The question is which biaxial strain in the (0001) plane brings the mean nearest-neighbour distance of LaNdO3 (P3m1) to 2.417 Å, within 0.001 Å. It is answered with SevenNet-0+D3(BJ) in SevenNet 0.13.0. The data set covers -1, -0.5, 0, +0.5 and +1 % and no other settings.

Run 1 is at 0 %. The result is 2.403 Å.

So far the result is too low. We know that stretching a crystal usually moves its atoms apart. This points to +0.5 %, which gives 2.410 Å.

A straight line through the last two runs reaches the target at about +1.00 %. The nearest available setting is +1 %. It gives 2.417 Å.

This is close enough to 2.417 Å. The search is complete.

The table below lists all runs described above, in the order they were made.

| strain (%) | mean nearest-neighbour distance (Å) |
|---|---|
| 0 | 2.403 |
| 0.5 | 2.410 |
| 1 | 2.417 |